Setting biaxial strain in the (0001) plane for a target mean nearest-neighbour distance in ZnS (P6_3mc)

This entry seeks the biaxial strain in the (0001) plane at which ZnS (P6_3mc) has a mean nearest-neighbour distance of 2.326 Å. A deviation of 0.001 Å is accepted. The runs use PBEsol in SIESTA. The permitted settings are -1.6, -0.8, 0, +0.8 and +1.6 %. Runs at other settings are not possible.

A first calculation at 0 % yields 2.334 Å. It is known that stretching a crystal usually moves its atoms apart. The value reached so far is too high. The next run therefore uses −1.6 %. Its result is 2.316 Å. Drawing a straight line through the last two results gives about −0.71 %. The closest setting available is −0.8 %. It yields 2.325 Å. The tolerance is met. The search is complete after three runs.